This search covers 10 crystals of three elements. The target is a longitudinal speed of sound of 4.3 km/s, within 0.2 km/s. PET-OMAD-S calculations in UPET are run for one candidate at a time.

For every candidate, the mean atomic mass is known in advance. It is listed below.

| candidate | structure | mean atomic mass (u) |
|---|---|---|
| NbW2Mo | Imm2 | 139 |
| Ta2Al5Cu | P4/mmm | 70 |
| Sr2CaSe3 | P-3m1 | 75 |
| TiNbC2 | P4/mmm | 41 |
| Zn3BeSe4 | P-43m | 65 |
| TaVB4 | Immm | 46 |
| Al6RhIr | P-6m2 | 57 |
| GaBAs2 | R3m | 58 |
| MgTa2O6 | C2/m | 54 |
| ZrTi2N3 | Immm | 38 |

Earlier results indicate a rule for crystals of three elements. Those with a higher mean atomic mass mostly show a lower longitudinal speed of sound. The search relies on this rule.

Candidate one is Al6RhIr. Its calculated longitudinal speed of sound is 5.7 km/s. The result exceeds the target. So we choose Ta2Al5Cu, whose mean atomic mass is higher at 70 u. Its result is 5.5 km/s. Too high, so we move to a higher mean atomic mass. The candidate is Sr2CaSe3, at 75 u. The calculation yields 4.3 km/s. The tolerance is met by this crystal. The search took three runs in total.